To find the biaxial strain in the (0001) plane at which Si3Ge3N8 (P-6) has a mean nearest-neighbour distance of 1.766 Å (within 0.002 Å), I did a series of PET-OMAD-S runs with UPET. Bear in mind that the only settings available for runs are -2, -1, 0, +1 and +2 %.

Starting at +2 %, I obtained 1.783 Å. So far the value had come out too high. As stretching a crystal usually moves its atoms apart, the sensible next step was +1 %, and that run gave 1.775 Å. A straight line through the last two runs reaches the target at about −0.1 %. The nearest available setting is 0 %, which gave 1.766 Å. That falls within the tolerance, so no further runs were needed.

The table below gathers all of those runs, in the order they were made.

| strain (%) | mean nearest-neighbour distance (Å) |
|---|---|
| 2 | 1.783 |
| 1 | 1.775 |
| 0 | 1.766 |